The aim is to find which of 12 crystals of space group Fm-3m has an elastic constant C11 of 272.78 GPa, within 10.00 GPa. The elastic constant C11 is calculated for one candidate at a time, with PBEsol in Quantum ESPRESSO.

Earlier calculations give the volume per atom of every candidate. These values are collected in the table below.

| candidate | volume per atom (Å³) |
|---|---|
| Sr2TiPbO6 | 13.31 |
| Cs2SiF6 | 19.18 |
| HfTiPb2O6 | 12.94 |
| Sr2VAlO6 | 10.85 |
| Cs2LiAlH6 | 14.26 |
| Ba2SnPbO6 | 14.87 |
| Cs2GeF6 | 19.86 |
| BaGe2PbO6 | 11.69 |
| Ba2NbAlO6 | 12.58 |
| Cs2SnF6 | 21.17 |
| Cs2NaInCl6 | 28.90 |
| K2TaNbO6 | 12.61 |

For crystals of space group Fm-3m, earlier results link volume per atom and elastic constant C11. Those with a larger volume per atom mostly have a lower elastic constant C11. This relation guides the choice.

The first calculation is for Cs2SiF6. It yields an elastic constant C11 of 27.73 GPa.

A result that is too low calls for a smaller volume per atom. The candidate BaGe2PbO6 has 11.69 Å³. It yields 272.15 GPa.

This crystal is therefore the one that was sought.